We search 10 crystals of four elements for an effective electron mass of 0.32 mₑ, with a tolerance of 0.02 mₑ, calculating one candidate at a time with PBE in VASP.

Earlier calculations have already provided the band gap for all the candidates, which are listed here.

```
candidate             band gap (eV)
ScGa2In3N6 (P3m1)               0.4
ZnCdC2S6 (R-3)                  0.6
ScAl2BP4 (P3m1)                 0.8
K2La2Sn3O10 (I4/mmm)            1.5
KAgSnF6 (F-43m)                 1.7
KLaSn2O6 (Amm2)                 1.1
CsTlPb2Br6 (Pmn2_1)             2.8
LaMg2NbO6 (C2/m)                3.0
MgGaInO4 (Imma)                 2.1
NaLiPdH4 (I-4m2)                1.9
```

Previous work on crystals of four elements shows that a larger band gap mostly comes with a larger effective electron mass, which gives us a sensible order in which to try the candidates.

First, NaLiPdH4 is calculated, giving an effective electron mass of 0.41 mₑ. To bring the value down, we pick a crystal with a smaller band gap: K2La2Sn3O10, at 1.5 eV. This gives 0.32 mₑ. That is within the tolerance, so the search ends here after two runs.